Using HSE06@PBE in GPAW 26.7.0, runs at several settings of biaxial strain in the (10-10) plane are made until the band gap of CdHgS2 (P3m1) lies within 0.008 eV of 0.979 eV. All structures come from an earlier relaxation with PBEsol, a different method. Only the following settings are available: 0, +0.8, +1.6 and +2.4 %.

The first run, at 0 %, gives 1.143 eV.

Result of the first run: too high, at an extreme setting. That leaves the settings on one side only. Next: +0.8 %, which gives 1.091 eV.

A straight line through the last two runs reaches the target at about +2.52 %. The nearest available setting is +2.4 %, which gives 0.983 eV.

Since this lies within the tolerance of the target value, no further runs are needed.